Which value of the biaxial strain in the (111) plane gives Si (diamond) the wanted band gap

We sought the biaxial strain in the (111) plane at which the band gap of Si (diamond) reaches 1.06 eV, within 0.01 eV. The band gap was calculated with G0W0@PBE in ABINIT. The crystal structures had been relaxed beforehand with PBE. Only 0, +1.5, +3 and +4.5 % are available as settings for the runs.

Starting at 0 %, we obtain 1.15 eV. Since the first run used an extreme setting and came out too high, the search could only continue in one direction. +3 % was next and gave 0.95 eV. A straight line through the last two runs reaches the target at about +1.3 %. The nearest available setting is +1.5 %, which gives 1.06 eV. The result is close enough to 1.06 eV, so no further runs were needed.